**Pressure as a control on the lattice parameter b of ZrHfO4 (Cmmm)**

We ask at which pressure the lattice parameter b of ZrHfO4 (Cmmm) reaches 6.74 Å, within 0.01 Å, and answer this with PBEsol calculations in VASP. It should be kept in mind that the calculations were restricted to 0, 4, 8 and 12 GPa.

We begin at 0 GPa, where the calculation yields 6.84 Å. The current value is too high, and the physics offers a clear guide here: pressure usually shortens the lattice parameters. Following this, the search turns to 8 GPa, where the value is 6.75 Å. This meets the target of 6.74 Å within the tolerance, which concludes the search after two runs.